At what pressure does PdPt5SiGe2 (Amm2) reach a lattice parameter b of 11.34 Å, within 0.01 Å? Calculations with PBEsol in CP2K 2026.2 can answer that, as follows. The set of settings is fixed at 0, 3, 6 and 9 GPa, and runs outside that set are not possible.

At 3 GPa the result is 11.40 Å. Here it helps to recall that pressure usually shortens the lattice parameters. The value is currently too high, so the next run uses 9 GPa and gives 11.33 Å. This result is close enough to 11.34 Å, and the search ends after two runs.